I ask which of 11 crystals that contain zirconium has a formation energy of -2.45 eV/atom, within 0.10 eV/atom, and calculate the formation energy one candidate at a time with HSE06 in the unnamed plane-wave code.

From earlier calculations, I have the following values of mean nearest-neighbour distance for the candidates.

```
candidate	structure	mean nearest-neighbour distance (Å)
ZrTaV4	Cm	2.5543
ZrSnO4	Pc	2.0241
ZrNbC2	P-3m1	2.2716
MgZrO3	R-3	2.0366
Ba2ZrPdO6	Fm-3m	2.1835
Zr2HfAlN	Cmcm	2.3775
Zr4CN3	I4/mmm	2.2804
ZrNiO3	R-3	2.0365
ZrTaV4	Pmma	2.6097
Ca3Zr2HfN6	C2/m	2.3003
Zr3Mo2	R-3m	2.7429
```

I guide the selection by a trend seen in earlier results for crystals that contain zirconium: a larger mean nearest-neighbour distance mostly comes with a higher formation energy. I begin with Zr4CN3 and find a formation energy of -1.69 eV/atom. With the result above the target, I move to MgZrO3, whose mean nearest-neighbour distance of 2.0366 Å is smaller. The calculation gives -3.21 eV/atom. A linear estimate from the last two points gives a mean nearest-neighbour distance of about 2.1585 Å. I therefore calculate Ba2ZrPdO6, with 2.1835 Å the closest remaining, and get -2.43 eV/atom. This crystal matches the target of -2.45 eV/atom within the tolerance, so it is the one I was looking for. The search took three runs.